At what pressure does the mean nearest-neighbour distance of La2ScInO6 (P2_1/c) reach 2.1580 Å, within 0.0020 Å? We answer this with calculations using HSE06 in the unnamed code. Only the following settings are available for runs: 0, 3, 6 and 9 GPa.

At 0 GPa, the starting point, the result is 2.1703 Å. Our current result is too high. We know that pressure usually brings the atoms closer together, and this tells us to move to 6 GPa. There the value is 2.1463 Å. A straight line through the last two runs reaches the target at about 3.1 GPa. The nearest available setting is 3 GPa, which gives 2.1579 Å. That is within the tolerance, and the search is complete.